The question addressed here is what biaxial strain in the (001) plane gives Si2SnO6 (C2) a strain normal to the plane of -0.20 %, to within 0.06 %. Each step is a calculation with PET-MAD-S 1.6, carried out in UPET. The available settings are limited to -1.6, -0.8, +0.8 and +1.6 %.

Run 1 is at +1.6 % and gives -0.55 %. The current value is too low, and a crystal that is stretched in a plane usually gets thinner across it. The search therefore continued with +0.8 %, which produced -0.23 %. The value is accepted, being within the tolerance, and the search ends.